The task was to find the share of V replaced by Ti at which the net spin moment per atom of VO2 (C2/m) reached 0.199 μB, within 0.020 μB. This was answered with calculations using PBE in SIESTA 5.4.2. Only the settings 0, 25, 50 and 75 % were accessible to the calculations.

We started at 50 %, which gave 0.167 μB. This came out too low, but one run alone did not show the direction, so a second run followed at 0 %, giving 0.333 μB. The results at 0 % and 50 % bracketed the target. A run at 25 %, in between, gave 0.250 μB. The results for 25 % and 50 % lay on opposite sides of 0.199 μB, and these two settings are next to each other in the list, so no further setting was left to try. Neither result was within the tolerance. The closest was 50 %, giving 0.167 μB, and a straight-line estimate between them came to about 40 %.